## The mean nearest-neighbour distance of Ti3AlC2 (P6_3/mmc) as a function of strain along [0001] under uniaxial stress

Using GPAW with PBEsol, we search for the strain along [0001] under uniaxial stress giving Ti3AlC2 (P6_3/mmc) a mean nearest-neighbour distance of 2.2252 Å, within 0.0010 Å. Only the settings -1.5, 0, +1.5 and +3 % are available for runs.

The first run, at 0 %, gives 2.2177 Å. It is known that stretching a crystal usually moves its atoms apart. As the current value is too low, the search moves to +3 % and obtains 2.2329 Å. Next, a linear estimate: about +1.5 %. The nearest available setting is +1.5 %, and it gives 2.2251 Å. The target of 2.2252 Å is thus met within the tolerance after three runs.

The following table gives each run in turn, from first to last.

```
strain (%)  mean nearest-neighbour distance (Å)
0                                        2.2177
3                                        2.2329
1.5                                      2.2251
```